Question: at which biaxial strain in the (001) plane does the volume per atom of Mg3Zn3Cd2O8 (Cm) reach 13.518 Å³, within 0.020 Å³? Calculations with SevenNet-0 in SevenNet are used to answer it. The settings at which a run can be performed are -1.6, -0.8, 0, +0.8 and +1.6 %, and no intermediate values are available.

Run 1 is made at 0 %. Result: 13.427 Å³.

So far the result is too low. It is known that stretching a crystal usually gives it more volume. The next setting is therefore +1.6 %, and it yields 13.594 Å³.

A straight line through the two latest results gives about +0.87 %. The nearest setting that can be used is +0.8 %. It gives 13.512 Å³.

The value is within the tolerance. The search ends.